The target was an elastic constant C11 of 93.69 GPa, within 7.00 GPa. The candidates were 12 crystals that contain tin. I calculated one at a time, with SevenNet-l3i5 in SevenNet 0.13.0.

Here is the mean nearest-neighbour distance of each candidate from earlier calculations.

\begin{tabular}{lr}
\hline
candidate & mean nearest-neighbour distance (Å) \\
\hline
Fe3SnPb (R-3m) & 2.64 \\
Al4CdSnO8 (F-43m) & 2.01 \\
InAg9SnSb (P4mm) & 3.00 \\
GeSnTeSe (R3m) & 2.86 \\
V2SnC (P6\_3/mmc) & 2.27 \\
Cu2HgSnSe4 (I-4) & 2.49 \\
Si14GeSn (P-4m2) & 2.39 \\
Zn4SiSnO8 (F-43m) & 1.90 \\
Cd2SiSnP4 (I-4) & 2.38 \\
BaRu2SnO6 (P4/mmm) & 2.16 \\
SnSe (rock salt) & 3.03 \\
CdSnAs2 (I-42d) & 2.67 \\
\hline
\end{tabular}

For crystals that contain tin, earlier results show a clear trend. A larger mean nearest-neighbour distance usually means a lower elastic constant C11. So I picked candidates with that in mind. Fe3SnPb came first, with a result of 152.83 GPa. The result was above the target. So I went to a larger mean nearest-neighbour distance and chose InAg9SnSb (3.00 Å). That gave 93.04 GPa. This one fits, so I stopped here.